The shortest interatomic distance of Al (fcc) as a function of pressure

The question for Al (fcc) is at which pressure its shortest interatomic distance reaches 2.834 Å, within 0.004 Å. We answer it with r2SCAN calculations in the unnamed code. The calculations can only be run at the following settings: -2, -1, 0, 1.8, 4.2, 9, 18, 30, 45 and 60 GPa.

We start at 0 GPa and obtain 2.823 Å. As pressure usually brings the atoms closer together, and the present value is too low, the search moves towards -1 GPa. With this setting we obtain 2.833 Å. This is within the tolerance of the target, so the search ends here.